Task: find which of 13 crystals that contain nitrogen has an effective electron mass of 0.159 mₑ within 0.020 mₑ, calculating the effective electron mass with PBE in GPAW for one candidate at a time. Band gap for each candidate, from earlier calculations:

```json
[
  {"candidate": "ZrHfN2F2", "structure": "P-4m2", "band gap (eV)": 3.36},
  {"candidate": "ZrSi4GeN8", "structure": "P1", "band gap (eV)": 2.33},
  {"candidate": "HfGeN2O", "structure": "Cm", "band gap (eV)": 2.31},
  {"candidate": "Al2GaN3", "structure": "I4/mmm", "band gap (eV)": 2.36},
  {"candidate": "Zr5SnN8", "structure": "R-3m", "band gap (eV)": 1.21},
  {"candidate": "MgSnN2", "structure": "P-4m2", "band gap (eV)": 0.76},
  {"candidate": "InAlN2", "structure": "P4/mmm", "band gap (eV)": 1.07},
  {"candidate": "Ge5SnN8", "structure": "Pm", "band gap (eV)": 1.26},
  {"candidate": "InBN2", "structure": "R3m", "band gap (eV)": 0.81},
  {"candidate": "Ge3N4", "structure": "P31c", "band gap (eV)": 2.01},
  {"candidate": "SrMg2N2", "structure": "P-3m1", "band gap (eV)": 1.73},
  {"candidate": "Ca2NF", "structure": "P-3m1", "band gap (eV)": 1.60},
  {"candidate": "Y3Sc2InN6", "structure": "P3m1", "band gap (eV)": 0.55}
]
```

For crystals that contain nitrogen, earlier results link a larger band gap mostly to a larger effective electron mass. The next candidate is picked accordingly. First: Ca2NF, giving 0.361 mₑ. Too high, hence InAlN2, with band gap 1.07 eV, which is smaller. It gives 0.174 mₑ. This matches 0.159 mₑ within the tolerance, so this crystal is the one looked for.